Among 8 crystals that contain phosphorus, one with an estimated Vickers hardness of 8.5 GPa within 0.1 GPa is sought. Candidates are calculated one after the other with PBEsol using VASP.

For each candidate, the bulk modulus has been determined in previous calculations, as summarised in the table below.

```
candidate	structure	bulk modulus (GPa)
GaIn2As2P	P3m1	62
Al2GaSbP2	Cm	72
Al4As3P	Pmm2	76
Al2SbP	P-4m2	67
Al3Sb2P	I-4m2	62
Al3Ga3SbAs3P2	P31m	72
Al3P2N	Cmc2_1	114
Al4GaSb3P2	R3m	63
```

In selecting candidates, use is made of the observation, based on earlier results for crystals that contain phosphorus, that a higher bulk modulus is mostly associated with a higher estimated Vickers hardness. For Al2SbP, the first crystal considered, the estimated Vickers hardness comes out as 5.4 GPa. Since the result falls short of the target, the next candidate is chosen with a higher bulk modulus. This is Al3P2N, with a bulk modulus of 114 GPa, and its calculation yields 8.5 GPa. This crystal is therefore the one that was sought, and the search ends after two runs.